## Finding the share of Se replaced by S that gives MgSe (zinc blende) the band gap we want

Our task is to find the share of Se replaced by S at which MgSe (zinc blende) has a band gap of 4.154 eV, within 0.040 eV. We shall do this by running SCAN calculations in GPAW. Each calculation has to use one of the settings listed here: 0, 25, 50 and 100 %.

At 50 %, the first run comes out at 3.464 eV. Since the result is too low and one point tells us nothing about the direction, we add a run at 25 %. This gives 3.391 eV. We moved in the wrong direction. Going to the other side, at 100 %, gives 4.143 eV. This is near enough to 4.154 eV, so we stop after three runs.